### Locating a target density of states near the Fermi level among crystals of space group P4/mmm that contain nitrogen

Calculations with PBE in VASP 6.6.1, made for one candidate at a time, are to find which of 8 crystals of space group P4/mmm that contain nitrogen has a density of states near the Fermi level of 0.7 states/eV per atom, within 0.1 states/eV per atom. For each candidate the mean nearest-neighbour distance is already known from earlier work of this kind and appears in the table that follows.

| candidate | mean nearest-neighbour distance (Å) |
|---|---|
| Mg6Zn2CN | 2.34 |
| ZrTaN2 | 2.25 |
| Ni2CN | 2.02 |
| Mg2Mn6CN | 2.08 |
| NbMoCN | 2.18 |
| Cr6PdRuN2 | 2.07 |
| ZrInCN | 2.31 |
| Zr2CN | 2.32 |

The choice of candidates rests on earlier results for crystals of space group P4/mmm that contain nitrogen: in these, a larger mean nearest-neighbour distance usually comes with a lower density of states near the Fermi level. The search starts with ZrTaN2, which gives 0.4 states/eV per atom. The result is too low. The next candidate therefore has a smaller mean nearest-neighbour distance: NbMoCN, at 2.18 Å, which gives 0.7 states/eV per atom. This crystal is therefore the one sought, and the search ends.